The task is to find which of 10 crystals of space group Imm2 has a volume per atom of 23.734 Å³, within 0.900 Å³. The volume per atom is calculated for one candidate at a time with r2SCAN in VASP. We already have the mean atomic mass for all candidates, as listed here.

| candidate | mean atomic mass (u) |
|---|---|
| HfTiNbN3 | 60.2 |
| RbLaAs | 99.8 |
| Ga3SbAsP | 72.8 |
| W5MoN6 | 91.6 |
| Cu2SnS3 | 57.0 |
| Al2GaSb2P | 66.4 |
| SiGe9 | 68.2 |
| GaInBP3 | 48.0 |
| NaLaSn2O6 | 49.5 |
| CsRbSiI5Br | 106.8 |

In earlier results for crystals of space group Imm2, the volume per atom has mostly been larger where the mean atomic mass is higher, so the mean atomic mass serves as a guide for picking candidates.

We start with HfTiNbN3, which gives 10.668 Å³.

That is too low, so the next candidate has a higher mean atomic mass: RbLaAs, with 99.8 u. It gives 33.800 Å³.

The result is above the target. We move to a crystal with a lower mean atomic mass, Ga3SbAsP at 72.8 u, and obtain 23.779 Å³.

Its result is within the tolerance, so the search stops here with this crystal as the answer.